## Controlling the mean nearest-neighbour distance of Li2S (antifluorite) with the thickness of a film with (110) faces: a worked exercise

Problem: at which thickness of a film with (110) faces does the mean nearest-neighbour distance of Li2S (antifluorite) reach 2.4001 Å, within 0.0020 Å? We answer this with calculations using PBEsol+D3(BJ) in GPAW. The allowed settings are 4, 10.1, 16.1 and 22.1 Å, and no others.

At 4 Å, the calculation gives 2.3582 Å. A first result below the target at the outermost setting leaves only one direction open. The search therefore turns to 10.1 Å and finds 2.3905 Å. The last step went the right way, but not far enough. We continue to 22.1 Å. This gives 2.4080 Å. The target is enclosed by the runs at 10.1 Å and 22.1 Å. A run at 16.1 Å, inside this range, gives 2.3996 Å. The tolerance is met. The search took four runs.